### Tuning the density of Sr2NbWO6 (P4/m) by pressure

This section determines, by LDA calculations in GPAW 26.7.0, the pressure that brings the density of Sr2NbWO6 (P4/m) to 7.543 g/cm³ within 0.020 g/cm³. Only the settings 0, 4, 8 and 12 GPa can be computed.

At 0 GPa the calculation yields 7.411 g/cm³. Present result: too low. Relevant relation: pressure raises the density. Next setting: 4 GPa. Result at 4 GPa: 7.553 g/cm³. The deviation from 7.543 g/cm³ is within the tolerance. The search is complete after two runs. Linear interpolation between the runs places the exact value of 7.543 g/cm³ at about 3.72 GPa.